At which biaxial strain in the (100) plane does the volume per atom of TiCu (P4/nmm) reach 13.823 Å³, within 0.010 Å³? We answer this with PBEsol calculations in GPAW 26.7.0. Runs can be performed at -1, -0.5, 0, +0.5 and +1 %, but not at any intermediate setting.

Starting at 0 %, we obtain 13.873 Å³. So far the value is too high. We know that stretching a crystal usually gives it more volume, so the search continues with -1 % and obtains 13.768 Å³. Fitting a straight line to the last two runs gives about -0.48 %. Running at -0.5 %, the nearest setting, yields 13.820 Å³. This is within the tolerance, so the search ends here after three runs.

The runs are gathered in the table that follows, in the order they were performed.

| strain (%) | volume per atom (Å³) |
|---|---|
| 0 | 13.873 |
| -1 | 13.768 |
| -0.5 | 13.820 |